Among 15 crystals that contain carbon, I searched for one with a density of 7.9 g/cm³, within 0.3 g/cm³. The calculations used r2SCAN in the unnamed code, one candidate per run.

The mean atomic mass is already known for each candidate. Here it is:

<table>
<tr><th>candidate</th><th>mean atomic mass (u)</th></tr>
<tr><td>SrC2 (C2/m)</td><td>37</td></tr>
<tr><td>Si7Ge4C (Cm)</td><td>42</td></tr>
<tr><td>Si9SnC2 (Cm)</td><td>33</td></tr>
<tr><td>NiPd5C2 (C2)</td><td>77</td></tr>
<tr><td>GePbC2 (P3m1)</td><td>76</td></tr>
<tr><td>Ti6C5 (C2/m)</td><td>32</td></tr>
<tr><td>Ta2NbVC2 (P3m1)</td><td>88</td></tr>
<tr><td>Zr2W2C3 (R3m)</td><td>84</td></tr>
<tr><td>Nb2CN (Pmm2)</td><td>53</td></tr>
<tr><td>Co8BC3 (C2/m)</td><td>43</td></tr>
<tr><td>CaMgC4 (Cmmm)</td><td>19</td></tr>
<tr><td>HfSi7C8 (Pm)</td><td>29</td></tr>
<tr><td>NbWCN (Pmm2)</td><td>76</td></tr>
<tr><td>Ti2MoCN2 (I4/mmm)</td><td>39</td></tr>
<tr><td>NbSiC2 (P3m1)</td><td>36</td></tr>
</table>

I went by a trend seen in earlier results for crystals that contain carbon. Those with a higher mean atomic mass mostly have a higher density.

1. The first candidate is Si9SnC2. Its density comes out as 3.3 g/cm³.
2. This falls short. GePbC2 has a higher mean atomic mass, 76 u, so I tried it next. It gives 8.4 g/cm³.
3. The value is too high. Next came Nb2CN, with a lower mean atomic mass of 53 u. That gives 7.9 g/cm³.

So this is the crystal that meets 7.9 g/cm³.